**Finding the biaxial strain in the (11-20) plane that gives Ti2CO (R-3m) a specified Fermi velocity**

For Ti2CO (R-3m), the biaxial strain in the (11-20) plane is sought at which the Fermi velocity equals 5.00 ×10⁵ m/s within a tolerance of 0.03 ×10⁵ m/s. The calculations are done with LDA in FLEUR MaX-R8.1. The structures entering these calculations were taken from an earlier relaxation with PBEsol. Runs are possible at -2, -1, 0, +1 and +2 %, and at no intermediate or other setting.

Starting at 0 %, the calculation gives 4.90 ×10⁵ m/s. The result lies below the target, and one run alone does not indicate the direction of change. A second run at −2 % gives 5.06 ×10⁵ m/s. Taking the last two runs and assuming a straight line, the target is expected near −1.3 %. The nearest possible setting is −1 %, and it gives 4.99 ×10⁵ m/s. This lies within the tolerance of the target value, and no further runs are needed.